This search looks for an effective electron mass of 0.43 mₑ, within 0.02 mₑ, among 9 crystals that contain chlorine, calculating one candidate at a time with r2SCAN in VASP 6.6.1. From earlier calculations, the candidates have the following band gaps:

<table>
<tr><th>candidate</th><th>structure</th><th>band gap (eV)</th></tr>
<tr><td>K2BrClO6</td><td>R3m</td><td>4.78</td></tr>
<tr><td>Sr2IBrCl2</td><td>P-6m2</td><td>3.50</td></tr>
<tr><td>Cs2InAgClF5</td><td>I4mm</td><td>2.50</td></tr>
<tr><td>Cs2GeCl6</td><td>Fm-3m</td><td>2.66</td></tr>
<tr><td>Cs2Pb2Br5Cl</td><td>I4/mmm</td><td>2.07</td></tr>
<tr><td>BiCl3</td><td>P6_3/m</td><td>3.45</td></tr>
<tr><td>K2SnPbCl6</td><td>P4/mmm</td><td>1.49</td></tr>
<tr><td>Cs2GeSnBr2Cl4</td><td>I4/mmm</td><td>0.68</td></tr>
<tr><td>K4ICl3</td><td>Pm-3m</td><td>5.22</td></tr>
</table>

For crystals that contain chlorine, earlier results show band gap and effective electron mass mostly rising together. A larger band gap therefore points to a larger effective electron mass. The first run, on K2BrClO6, yields 0.92 mₑ. The value exceeds the target, which points to a smaller band gap. Cs2Pb2Br5Cl, with 2.07 eV, gives 0.23 mₑ. Linear estimate: a band gap of about 2.86 eV. Nearest remaining candidate: Cs2GeCl6, at 2.66 eV, giving 0.67 mₑ. A straight line through the last two results puts the target at a band gap of about 2.34 eV. Of the remaining candidates, Cs2InAgClF5 comes nearest, at 2.50 eV, and gives 0.45 mₑ. The search ends here. This crystal meets the target of 0.43 mₑ.